### Search over pressure for the target mean nearest-neighbour distance of GaAs (zinc blende)

Runs with GFN1-xTB in tblite 0.8.0 determine at which pressure the mean nearest-neighbour distance of GaAs (zinc blende) equals 2.498 Å, within 0.004 Å. Only the settings 0, 2, 4 and 8 GPa are available for runs.

At 2 GPa, the first calculation yields 2.472 Å. The value so far is too low. Since pressure usually brings the atoms closer together, the search moves to 0 GPa, which gives 2.501 Å. The result matches the target of 2.498 Å within the tolerance, and the search stops after two runs.